# Screening of films with (111) faces with respect to electron affinity

Which of 8 films with (111) faces has an electron affinity of 3.787 eV, within 0.080 eV, was determined by calculating the electron affinity of the candidates one by one with r2SCAN in GPAW.

The following table lists the candidates together with their band gap, taken from earlier calculations.

```
candidate      crystal structure    film  band gap (eV)
Cu2O(111)                  Pn-3m   4.9 Å           0.95
K2Te(111)           antifluorite  14.3 Å           2.57
Cs2TeCl6(111)              Fm-3m  12.0 Å           2.98
Cs2SnI6(111)               Fm-3m  20.0 Å           0.61
Rb2SnBr6(111)              Fm-3m  18.4 Å           1.83
Ag2O(111)                  Pn-3m  11.1 Å           0.57
Cs2SeBr6(111)              Fm-3m  18.5 Å           2.19
Rb2PdCl6(111)              Fm-3m  11.4 Å           1.63
```

The choice of the next candidate was based on earlier results for films with (111) faces, according to which a larger band gap is mostly accompanied by a smaller electron affinity.

For K2Te(111), the first candidate, the electron affinity was calculated as 1.082 eV. A crystal with a smaller band gap was required, since the result was too low. For Ag2O(111), with 0.57 eV, the calculation yielded 4.506 eV. According to a linear estimate, the target corresponded to a band gap of about 0.99 eV. The next candidate was Cu2O(111) (0.95 eV), which gave 4.325 eV. A straight line through the last two results put the target at a band gap of about 2.08 eV. Of the candidates left, Cs2SeBr6(111) came nearest, at 2.19 eV, and gave 4.254 eV. The search was ended without a match after four runs. From the results obtained and the rule used to guide the search, the wanted crystal would be expected to have a band gap between 2.19 eV and 2.57 eV, but none of the untried candidates falls within this interval. The closest value was found for Cs2SeBr6(111), at 4.254 eV.